Using rVV10 in the unnamed plane-wave code, I searched for the pressure at which Ga2S3 (R-3m) has a lattice parameter a of 3.566 Å, within 0.003 Å. Keep in mind that calculations could only be done for 0, 1.5, 3, 4.5 and 6 GPa.

The first run, at 0 GPa, gives 3.603 Å. Here the physics helps: pressure usually shortens the lattice parameters. With the current value too high, the search moves to 3 GPa, giving 3.568 Å. Close enough: the result is within tolerance, and two runs were needed in total.